Transverse strain of SnC3 (P-4m2) as a function of strain along [001] under uniaxial stress

At which strain along [001] under uniaxial stress does SnC3 (P-4m2) reach a transverse strain of −0.21 %, within 0.04 %? Runs with PBE in GPAW answer this. Only -1.6, -0.8, +0.8 and +1.6 % are open for calculation.

Run 1: −0.8 %, result 0.22 %.
Current result: too high. Because a crystal that is stretched in one direction usually shrinks across it, +1.6 % is the setting to try next. The run gives −0.40 %.
Straight-line estimate: +0.86 %. Next run at +0.8 %, the nearest available, returns −0.21 %.
This result is close enough to −0.21 %, and the search ends.